A search was made for the thickness of a film with (100) faces that brought the mean nearest-neighbour distance of TaAl3 (I4/mmm) to 2.6924 Å, within 0.0004 Å, using calculations with PBEsol in the unnamed plane-wave code. Only the settings 3.8, 7.7, 11.5 and 15.3 Å were accessible to the calculations.

The search began at 11.5 Å, where the result was 2.6934 Å. The result exceeded the target. With only one run, the direction of change was not yet known, so a further run was made at 7.7 Å, which gave 2.6925 Å. This met the target of 2.6924 Å within the tolerance, and no further runs were made.